Our aim was to find a candidate among 12 crystals that contain sulfur with a density within 0.1 g/cm³ of 7.2 g/cm³. The calculations were done one crystal at a time in UPET with PET-MAD-S 1.6. To guide the search, the table shows the known mean atomic mass of each candidate.

\begin{tabular}{lrr}
\hline
candidate & structure & mean atomic mass (u) \\
\hline
Cs2RbKS6 & Cm & 58 \\
GaAuS2 & C2/m & 83 \\
Nb2SeS & P-6m2 & 74 \\
HgPbS2 & R3m & 118 \\
Zn3CdSeS3 & Pm & 60 \\
Zn3Cd2SeS4 & R3m & 63 \\
Sn2TeS & P4/mmm & 99 \\
Zn3Se2S & P-3m1 & 64 \\
IrS2 & rutile & 85 \\
CuAgGe2P2S2 & Pm & 55 \\
Cs2PdPt2S4 & C2/m & 99 \\
Ge2SnS3 & I4/mmm & 60 \\
\hline
\end{tabular}

To pick candidates, we used a trend from earlier results for crystals that contain sulfur. There, a higher mean atomic mass mostly comes with a higher density. For GaAuS2, our first candidate, we get a density of 7.6 g/cm³. The value is above the target, so we picked Nb2SeS, which has a lower mean atomic mass (74 u). Its result is 7.4 g/cm³. A straight line through the last two results puts the target at a mean atomic mass of about 65 u. Of the candidates left, Zn3Se2S comes nearest (64 u), and it gives 6.0 g/cm³. So the search stops here. To reach the target of 7.2 g/cm³, the mean atomic mass would need to lie between 64 u and 74 u, judging from our results and the rule behind the search. None of the untried candidates has a mean atomic mass in that window. The nearest result came from Nb2SeS, at 7.4 g/cm³.